The question is which of 15 crystals that contain aluminium has a band gap of 0.64 eV, within 0.10 eV. The band gap was calculated for one candidate at a time, with SCAN in VASP 6.6.1. These values refer to structures relaxed beforehand with PBEsol.

Each candidate's mean atomic mass, which was available beforehand, is given below.

\begin{tabular}{lr}
\hline
candidate & mean atomic mass (u) \\
\hline
ScAlBi2O6 (I4/m) & 59 \\
Al2SbP (P3m1) & 52 \\
Al2Ni2CuPt (P-4m2) & 72 \\
Al2BN3 (P3m1) & 18 \\
Al4Ga2As5N (P3m1) & 53 \\
NbAlO4 (P-4m2) & 31 \\
MgAlInO4 (R3m) & 33 \\
Al2RuMo5 (P-4m2) & 79 \\
AlInHgTe4 (I-4) & 122 \\
Y2Sc4AlGaN8 (Fmmm) & 35 \\
Al4SbAsP2 (Pm) & 46 \\
AlNiRuMo (P4mm) & 71 \\
Ba2NbAlO6 (P4/mmm) & 49 \\
LaAlO3 (cubic perovskite) & 43 \\
AlSb3As3P (Pm) & 81 \\
\hline
\end{tabular}

For crystals that contain aluminium, previous results indicate that the mean atomic mass and the band gap tend to move in opposite directions: where the mean atomic mass is higher, the band gap is mostly smaller. This informs the order of candidates. For the first candidate, Al4Ga2As5N, the band gap comes out as 0.00 eV. Too low, so LaAlO3 was next, as its mean atomic mass of 43 u is lower. The result was 4.04 eV. Draw a straight line through the last two points. It reaches the target at a mean atomic mass of roughly 51 u. Al2SbP, at 52 u, is the closest match left. It gives 0.63 eV. This is the crystal in question, and the search ends after three runs.